This entry determines, by calculations with LDA in PySCF, the biaxial strain in the (0001) plane that brings the band gap of ZrS2 (CdI2 type) to 0.527 eV within 0.004 eV. The calculations start from structures relaxed beforehand with PBE+D3(BJ). Results can be obtained at 0, +0.5, +1 and +1.5 % and at no other setting.

Starting at +1 %, one obtains 0.581 eV. The result lies above the target. To learn which way to go, a second calculation is made at +1.5 %, giving 0.609 eV.

The straight line through the two most recent results meets the target at about +0.04 %. The nearest possible setting is 0 %, and it gives 0.525 eV. That result lies within the tolerance, and the search is complete.